Target: an effective hole mass of 0.68 mₑ within 0.06 mₑ, among 10 crystals that contain aluminium. Each candidate was calculated individually with PBEsol using SIESTA 5.4.2.

Values of the minimum direct gap from earlier calculations are collected below for all candidates.

| candidate | minimum direct gap (eV) |
|---|---|
| AlGaIn2N4 (Cm) | 0.927 |
| AlGa3P4 (Cm) | 1.745 |
| Al3BN4 (C2/m) | 3.194 |
| YAl4GaN6 (P3m1) | 2.591 |
| LiAlO2 (P4_12_12) | 4.606 |
| ScAl2N3 (P3m1) | 2.978 |
| ScAlO3 (cubic perovskite) | 2.260 |
| Sc2AlIn2N5 (R3m) | 1.529 |
| YAl2InO6 (P-3m1) | 2.841 |
| YScAl2O6 (Fm-3m) | 1.754 |

For crystals that contain aluminium, earlier results indicate that the effective hole mass tends to be larger when the minimum direct gap is larger. This was used to select the next candidate. Starting with Al3BN4, the effective hole mass comes out as 0.86 mₑ. This is above the target, so a crystal with a smaller minimum direct gap was chosen next: ScAl2N3, whose minimum direct gap is 2.978 eV. It gives 1.75 mₑ. ScAl2N3 moved the result away from the target. The minimum direct gap thus does not fully govern the outcome, and the search was continued. Since the value exceeds the target, AlGa3P4 was taken next because of its smaller minimum direct gap of 1.745 eV. The result is 0.24 mₑ. Linear estimate: a minimum direct gap of about 2.104 eV. Nearest remaining candidate: ScAlO3, with 2.260 eV. Result: 0.64 mₑ. This crystal meets the criterion, and the search stops here.